This section describes a search among 12 crystals of space group Cm for a maximum zone-centre phonon frequency without LO shift of 690.28 cm⁻¹, with a tolerance of 20.00 cm⁻¹. Calculations are performed with PET-MAD-S 1.6 in UPET 0.3.1, one candidate at a time. Below, each candidate is listed with its bulk modulus from earlier calculations.

```
candidate     bulk modulus (GPa)
In8SbAsP6                   60.3
TaNbCN                     255.5
Mg2Cd3Te4S                  40.0
AlGaS3                      77.0
Ga4SbAsP2                   64.9
Si11Pb                      78.1
Sn8Pb2Te5Se5                31.8
GeSn4C                      58.9
Ti3VC2N2                   268.5
Zr2HfTiSi8                 125.9
Ga2InAsN2                  118.3
GaIn2BiSb2                  40.3
```

Earlier results for crystals of space group Cm show that those with a higher bulk modulus mostly have a higher maximum zone-centre phonon frequency without LO shift. This is used to guide the choice of candidates. For GeSn4C, the first candidate, the calculated maximum zone-centre phonon frequency without LO shift is 586.62 cm⁻¹. This result is below the target, so a crystal with a higher bulk modulus is taken next: Ga2InAsN2, whose bulk modulus is 118.3 GPa. It gives 598.98 cm⁻¹. The last result falls short of the target. A candidate with a higher bulk modulus is therefore calculated: Zr2HfTiSi8 (125.9 GPa), which yields 450.59 cm⁻¹. The result for Zr2HfTiSi8 moved away from the target, contrary to the rule of thumb, which shows that the bulk modulus is not the only factor. The search is continued. A higher bulk modulus is sought in the next candidate because the last result lies below the target. This leads to TaNbCN, with 255.5 GPa, which gives 609.70 cm⁻¹. The last result falls short of the target. A candidate with a higher bulk modulus is therefore calculated: Ti3VC2N2 (268.5 GPa), which yields 684.96 cm⁻¹. The search ends here, since this crystal reaches the target of 690.28 cm⁻¹ within the tolerance after five runs.